### Search over strain along [110] under uniaxial stress for a target minimum optical phonon frequency of GaP (zinc blende)

A search was made for the strain along [110] under uniaxial stress that brought the minimum optical phonon frequency of GaP (zinc blende) to 355 cm⁻¹, within 1 cm⁻¹, using calculations with PBEsol in VASP. Only the settings -2, -1, +1 and +2 % were accessible to the calculations.

The search began at -2 %, where the result was 358 cm⁻¹. Because the opening run sat at an extreme of the range and its result exceeded the target, the search continued from the one side left open. Setting -1 % was tried next and yielded 357 cm⁻¹. A straight line through the last two results reached the target at about +1.0 %. The nearest available setting was +1 %, which gave 352 cm⁻¹. Between the neighbouring settings -1 % and +1 % the value passed the target of 355 cm⁻¹, yet both results remained outside the tolerance. Setting -1 % gave the closest value, 357 cm⁻¹, and a straight line through the two results reached the target near -0.2 %.